**Target maximum zone-centre phonon frequency without LO shift among crystals that contain silicon**

Task: find which of 10 crystals that contain silicon has a maximum zone-centre phonon frequency without LO shift of 1106.74 cm⁻¹, within 20.00 cm⁻¹. The maximum zone-centre phonon frequency without LO shift is calculated for one candidate at a time with PBEsol in Quantum ESPRESSO.

The following table gives the mean atomic mass of every candidate, known in advance.

| candidate | mean atomic mass (u) |
|---|---|
| SiGe3C4 (P-43m) | 36.75 |
| TiSiPb2O6 (Fm-3m) | 58.63 |
| NbSi3N4 (Pm-3m) | 29.15 |
| ZrPd2Si2 (I4/mmm) | 72.05 |
| SiGe3O8 (P2/m) | 31.16 |
| BaSi2 (P4_332) | 64.50 |
| Si3GeO8 (P2/m) | 23.74 |
| SiGe3O8 (Cmmm) | 31.16 |
| NaSi2N3 (Cmc2_1) | 20.20 |
| CdSiAsP (I2_12_12_1) | 61.60 |

For crystals that contain silicon, the maximum zone-centre phonon frequency without LO shift is mostly lower where the mean atomic mass is higher, according to earlier results. The next candidate is chosen on this basis.

The first candidate is Si3GeO8, with a maximum zone-centre phonon frequency without LO shift of 944.85 cm⁻¹. The result lies below the target, so the search moves to a lower mean atomic mass. NaSi2N3, at 20.20 u, gives 1101.43 cm⁻¹. The search stops here, since this crystal matches 1106.74 cm⁻¹.